I looked for the biaxial strain in the (0001) plane at which Zr2SN2 (P-3m1) has a volume per atom of 15.42 Å³, within 0.03 Å³. The runs used CHGNet 0.3.0 in the chgnet package. The calculations can only be done at -1.5, 0, +1.5 and +3 %, so those are the values to pick from.

The first run, at 0 %, gave 15.06 Å³. We are too low at this point. It is known that stretching a crystal usually gives it more volume. That points to +1.5 %, which gives 15.23 Å³. Drawing a straight line through the last two points gives about +3.2 %. The closest I could run was +3 %, which gave 15.44 Å³. This lies within the tolerance of the target. The search took three runs.